### Finding a crystal with a given band gap among crystals of space group P6_3mc

The task is to find, among 11 crystals of space group P6_3mc, one with a band gap of 6.34 eV to within 0.20 eV. I run r2SCAN in VASP 6.6.1 for one candidate after another. I took the structures from an earlier relaxation with PBEsol. The mean atomic mass of all candidates is known beforehand. It is given in the following table.

```
candidate  mean atomic mass (u)
SiCO4                        17
TlAuGe                      158
ZnTlGe                      114
CdS                          72
In5C3N                       69
KSnSb                        93
TiSiO4                       23
Al2InN3                      35
TaSiC2                       58
SiSn6O8                      58
NbC                          52
```

In earlier results for crystals of space group P6_3mc, the band gap mostly went down when the mean atomic mass went up. This guides the search.

The first candidate is TiSiO4, with a band gap of 4.59 eV. The result is below the target. Next is SiCO4, with a lower mean atomic mass of 17 u, which gives 6.27 eV. With this crystal the search is complete after two runs.